### The density of crystals of three elements and the search for a target value

A density of 5.797 g/cm³, within 0.200 g/cm³, is the target. The 12 candidates are crystals of three elements, and each is calculated individually with AM05 in VASP 6.6.1. The candidates and their known mean atomic masses are listed below.

| candidate | structure | mean atomic mass (u) |
|---|---|---|
| Sc2CO | P-6m2 | 29 |
| Bi2SO2 | Pnnm | 96 |
| AlRu2Ge | P4/mmm | 75 |
| TaV3C4 | Pm-3m | 48 |
| FeCo2Sn3 | Cmmm | 88 |
| Ge2SnC | P-6m2 | 69 |
| LiPd2Ge | Heusler | 73 |
| ScAlN2 | P-4m2 | 25 |
| HfMo2C3 | P-3m1 | 68 |
| ScAuSi | P-6m2 | 90 |
| MgCd4O5 | R3m | 55 |
| TiNbCl6 | Fm-3m | 44 |

Among crystals of three elements, a higher mean atomic mass mostly goes with a higher density, as earlier results show. The search uses this to choose the next candidate.

The first candidate, Bi2SO2, gives 9.170 g/cm³. The result is above the target. The next candidate, Ge2SnC, has a lower mean atomic mass of 69 u and gives 5.938 g/cm³. The target was 5.797 g/cm³, and this result lies within the tolerance. This crystal is therefore the one that was sought.